The question here is which biaxial strain in the (001) plane brings the minimum direct gap of Zr2HfTiO8 (P-1) to 3.998 eV, with a tolerance of 0.008 eV. The runs were done with HSE06 in VASP 6.6.1. Before these calculations, all structures had been relaxed with r2SCAN. The set of possible settings is limited to -3, -1.5, 0, +1.5 and +3 %.

Starting at 0 %, we get 4.038 eV. This is too high, and one run does not tell us which way to go. A second run at −3 % gives 4.101 eV.

A linear estimate from the last two runs puts the target near +1.9 %. We run at +1.5 %, the closest setting available, and get 3.994 eV. That meets the target: at +1.5 %, the result is 3.994 eV, after three runs in all.